This section determines, by PBE+D3(BJ) calculations in VASP, the strain along [1-100] under uniaxial stress for which the volume per atom of AlGaIn2Se3S (P3m1) is 25.906 Å³, within 0.020 Å³. No settings other than -1.6, -0.8, 0, +0.8 and +1.6 % are accessible to calculation.

The search begins at 0 %, where the result is 26.026 Å³. At this stage the result was too high. It is known that stretching a crystal usually gives it more volume. Accordingly, the search moved to -0.8 %, where the calculated value was 25.916 Å³. This result lies within the tolerance, and the search ended.